At which share of Ba replaced by Ca does the mean nearest-neighbour distance of Ba3SrNb2O9 (P-3m1) come to 2.16 Å, give or take 0.01 Å? We answer this with PBEsol runs in CP2K. The available settings are limited to 0, 33.3, 66.7 and 100 %, and the answer must be sought among these.

First run at 0 %: 2.18 Å.

Since the first run already used an extreme setting and its value was too high, the search can only move one way. 33.3 % is next and gives 2.16 Å.

This falls within the tolerance of the target, and the search ends after two runs.